Setting the biaxial strain in the (001) plane to reach a wanted band gap for ZrHfO4 (Cmmm)

We want the biaxial strain in the (001) plane that brings the band gap of ZrHfO4 (Cmmm) to 3.577 eV, with a tolerance of 0.010 eV. To find it, we run calculations with PBEsol in GPAW at several settings. The available settings are limited to -3, -2, -1 and 0 %.

At -3 %, the first calculation gives 3.621 eV.

We began at one end of the range and got a value above the target. The search can only continue in one direction now. Trying -1 % gives 3.505 eV.

The last two runs define a straight line that meets the target at around -2.2 %. At -2 %, the closest setting, we get 3.573 eV.

That is within the tolerance of the target, so no further runs are needed.